For Al3Ga2In3P8 (Cm), which share of P replaced by N brings the density to 5.34 g/cm³, within 0.09 g/cm³? We calculate it with PBEsol, using VASP. Only 0, 12.5, 62.5, 87.5 and 100 % are possible settings for a run here.

Run one, at 100 %: 5.64 g/cm³.

The first run used an end of the available range and gave a value above the target. Only settings on one side remain, so 87.5 % is run next. It gives 5.35 g/cm³. That lands within the tolerance around the target 5.34 g/cm³, and we stop.